The task is to find a crystal with a maximum zone-centre phonon frequency without LO shift of 609 cm⁻¹ among 10 crystals that contain bromine. A result within 20 cm⁻¹ counts. We run PBEsol in VASP, one candidate at a time. From earlier calculations, we have the following values of volume per atom.

| candidate | volume per atom (Å³) |
|---|---|
| Au2BrCl (P3m1) | 24.465 |
| RbSr2AsBr2 (P-6m2) | 34.375 |
| In2PBr (Pmn2_1) | 26.629 |
| CaH12Br2O6 (P321) | 10.352 |
| Cs3BrCl2 (P-6m2) | 42.531 |
| NaBBr4 (Cmcm) | 30.156 |
| CsSrBr3 (cubic perovskite) | 41.138 |
| LiBr (rock salt) | 19.791 |
| La2I3Br3 (P-6) | 33.704 |
| CsTiTlBr6 (P3m1) | 32.023 |

For crystals that contain bromine, past results show a trend. When the volume per atom is larger, the maximum zone-centre phonon frequency without LO shift is mostly lower. We let this guide the search.

We begin with CsTiTlBr6. Its calculated maximum zone-centre phonon frequency without LO shift is 251 cm⁻¹. To bring the value up, the next candidate has a smaller volume per atom: NaBBr4 (30.156 Å³). The result is 595 cm⁻¹. So this is the crystal that matches the target of 609 cm⁻¹. The search ends.